We determine, with LDA calculations in SIESTA, the biaxial strain in its plane that brings the ionisation energy of GaS (single layer) to 6.073 eV within 0.010 eV. The available settings are limited to 0, +1.2, +2.4 and +4.8 %.

The search begins at 0 %, with a result of 6.306 eV.

Settings on only one side remain after the first run, at an extreme setting, returned a value that is too high. Running +1.2 % next gives 6.235 eV.

A straight line through the two latest runs meets the target at roughly +3.9 %. The next run is therefore at +4.8 %, the nearest available setting, giving 6.069 eV.

The result lies within the tolerance, so the search stops here.

Below, the runs described in this section are listed in the order of execution.

\begin{tabular}{lr}
\hline
strain (\%) & ionisation energy (eV) \\
\hline
0 & 6.306 \\
1.2 & 6.235 \\
4.8 & 6.069 \\
\hline
\end{tabular}